Selecting crystals of space group Imm2 that contain selenium by density

The density of 10 crystals of space group Imm2 that contain selenium is calculated one by one with rev-vdW-DF2 in VASP 6.6.1 until one comes to 7.91 g/cm³ within 0.10 g/cm³.

Each candidate with its known mean atomic mass:

<table>
<tr><th>candidate</th><th>mean atomic mass (u)</th></tr>
<tr><td>WMoTe3Se</td><td>123.59</td></tr>
<tr><td>Ge4SeS3</td><td>58.21</td></tr>
<tr><td>Mo2TeSe3</td><td>92.74</td></tr>
<tr><td>Ga2SeS</td><td>62.62</td></tr>
<tr><td>WMoSn2Se8</td><td>95.75</td></tr>
<tr><td>PtGe3Se2S2</td><td>79.38</td></tr>
<tr><td>ReMo3Se8</td><td>92.15</td></tr>
<tr><td>Ta3NbSe8</td><td>105.63</td></tr>
<tr><td>Sn4SeS3</td><td>81.25</td></tr>
<tr><td>Pb4SeS3</td><td>125.49</td></tr>
</table>

In earlier results for crystals of space group Imm2 that contain selenium, those whose mean atomic mass is higher mostly have a higher density. The selection follows this rule, restricted to crystals of space group Imm2 that contain selenium.

A first calculation for Mo2TeSe3 yields 7.08 g/cm³.

Too low: the search moves to a higher mean atomic mass, choosing Ta3NbSe8 (105.63 u). The result is 7.89 g/cm³.

This matches the target of 7.91 g/cm³ within the tolerance, so the crystal is the one looked for.